Goal: a surface energy of 1.19 J/m², within 0.01 J/m². Candidates: 8 films with (001) faces that contain copper. Method: MEAM in LAMMPS 22 Jul 2025, one candidate per run. The table below gives the mean nearest-neighbour distance for each candidate. The values come from earlier calculations.

\begin{tabular}{lrrr}
\hline
candidate & crystal structure & film & mean nearest-neighbour distance (Å) \\
\hline
Cu4Pt(001) & Immm & 6.6 Å & 2.5009 \\
Co3Cu2(001) & Immm & 6.3 Å & 2.4579 \\
Cu2Pt(001) & Immm & 11.9 Å & 2.5478 \\
Cu5Pt(001) & P2/m & 18.7 Å & 2.5519 \\
NiCu(001) & C2/m & 15.4 Å & 2.4879 \\
CoCu3(001) & Cmcm & 3.5 Å & 2.4298 \\
NiCu6(001) & C2/m & 7.6 Å & 2.5015 \\
CoCu2(001) & I4/mmm & 11.2 Å & 2.5005 \\
\hline
\end{tabular}

Among films with (001) faces that contain copper, earlier results link mean nearest-neighbour distance and surface energy. A larger mean nearest-neighbour distance mostly means a lower surface energy. We pick candidates on that basis.

We begin with CoCu2(001) and get 1.39 J/m². This is too high, so we need a larger mean nearest-neighbour distance. Cu2Pt(001) has 2.5478 Å. Its result is 1.30 J/m². The value is too high. A larger mean nearest-neighbour distance should help, so we try Cu5Pt(001) (2.5519 Å). It gives 1.09 J/m². Result: no crystal found. The runs so far and the search rule place the mean nearest-neighbour distance between 2.5478 Å and 2.5519 Å. No untried candidate lies in that range. The closest value came from Cu5Pt(001), with 1.09 J/m².